Finding a crystal with a target gap between filled and empty levels among cerium-doped crystals

Which of 10 cerium-doped crystals has a gap between filled and empty levels of 1.4 eV, within 0.1 eV? We calculate the gap between filled and empty levels one candidate at a time with PBE in VASP.

Known values of the distance to the site's neighbours, from earlier calculations, are as follows:

| candidate | crystal structure | defect | mean distance to neighbours (Å) |
|---|---|---|---|
| Si2GeSn3N8 | Pm | Ce-doped, cell of 28 atoms | 2.234 |
| La2O3 | P-3m1 | Ce-doped, cell of 30 atoms | 2.513 |
| LaAgO2 | R-3m | Ce-doped, cell of 28 atoms | 2.388 |
| Si3N4 | P6_3/m | Ce-doped, cell of 28 atoms | 2.131 |
| AlGaO3 | R32 | Ce-doped, cell of 40 atoms | 2.331 |
| Si2GeN4 | Pm | Ce-doped, cell of 28 atoms | 2.125 |
| Si5GeN8 | R-3m | Ce-doped, cell of 56 atoms | 2.125 |
| Al2O3 | C2/m | Ce-doped, cell of 30 atoms | 2.186 |
| In2O3 | Ia-3 | Ce-doped, cell of 40 atoms | 2.291 |
| Si3Ge3N8 | P-6 | Ce-doped, cell of 28 atoms | 2.145 |

Earlier results for cerium-doped crystals show that those with a larger distance to the site's neighbours mostly have a smaller gap between filled and empty levels. This guides the choice of candidates. We begin with Ce-doped Si3N4, which gives 1.1 eV. This is too low, so the next candidate has a smaller distance to the site's neighbours: Ce-doped Si2GeN4, with 2.125 Å. It gives 1.4 eV. With this, the crystal that was looked for is found.